# Which of the crystals of two elements has the volume per atom I was after

The question is which of 11 crystals of two elements has a volume per atom of 8.02 Å³, within 0.50 Å³. I calculated the volume per atom one candidate at a time with PBE in the unnamed code. These are the candidates and their mean atomic mass, which I already had.

```
candidate   structure  mean atomic mass (u)
CuO                P1                  39.8
Cd2S           I4/mmm                  85.6
Pt2H3           Pm-3m                  78.6
SnSe3           Fm-3m                  88.9
Be8H            P-42m                   8.1
Si3Br      Cu3Au type                  41.0
B3As4           I-43d                  47.4
W3Bi       Cu3Au type                 190.1
CaB         CsCl type                  25.4
TiAl        rock salt                  37.4
Si2C            F-43m                  22.7
```

I chose the next candidate using a trend from earlier results: for crystals of two elements, a higher mean atomic mass mostly means a larger volume per atom.

The first run, on CaB, gives 17.39 Å³.

With the value too high, the next candidate is Be8H, with a lower mean atomic mass (8.1 u). It yields 7.68 Å³.

This is the one, and the search ends here.